The aim is to determine at which biaxial strain in the (001) plane the volume per atom of ZrSi2O6 (C222) reaches 17.74 Å³, within 0.01 Å³. This is addressed with calculations at the rigid-ion Morse level in LAMMPS 22 Jul 2025. Calculations are available only at 0, +1.2, +2.4 and +3.6 %.

Starting at +2.4 %, the calculation gives 17.93 Å³. So far the result is too high. It is known that stretching a crystal usually gives it more volume. The search therefore moves to 0 %, and the result there is 17.74 Å³. With this result inside the tolerance, the search is complete after two runs.